Tuning the density of Al2In2P3N (Pmm2) by strain along [010] under uniaxial stress

The aim is to find the strain along [010] under uniaxial stress at which the density of Al2In2P3N (Pmm2) reaches 4.135 g/cm³, within 0.005 g/cm³. Calculations with HSE06 in the unnamed plane-wave code answer this. Calculations could be carried out at -3, -1.5, 0, +1.5 and +3 % and at no other settings.

At 0 %, the calculation yields 4.078 g/cm³.
The value obtained so far is too low. Since stretching a crystal usually lowers its density, the search moves to -1.5 %. This run gives 4.106 g/cm³.
By a linear estimate, the target lies at roughly -3.1 %. The run is made at -3 %, the nearest available setting. It returns 4.137 g/cm³.
The result falls within the tolerance. In total, the search took three runs.

All runs are collected in the following table. They appear in the order in which they were carried out.

| strain (%) | density (g/cm³) |
|---|---|
| 0 | 4.078 |
| -1.5 | 4.106 |
| -3 | 4.137 |